## The uniaxial strain along x that gives GaCuSe2 (chalcopyrite) a chosen band gap

The aim is to find the uniaxial strain along x at which the band gap of GaCuSe2 (chalcopyrite) reaches 0.25 eV, within 0.01 eV. Calculations with PBEsol in the unnamed plane-wave code answer this. Runs were possible only at the settings -3, -2.25, -1.5, -0.75 and 0 %.

At -0.75 %, the calculation yields 0.16 eV. The value falls short of the target. A second run at 0 % is needed to find the direction. It yields 0.12 eV. A linear estimate from the last two points puts the target near -2.44 %. We run at -2.25 %, the closest setting available. The result is 0.23 eV. By a linear estimate, the target lies at roughly -2.66 %. The run is made at -3 %, the nearest available setting. It returns 0.26 eV. The result is within the tolerance. No further runs are needed.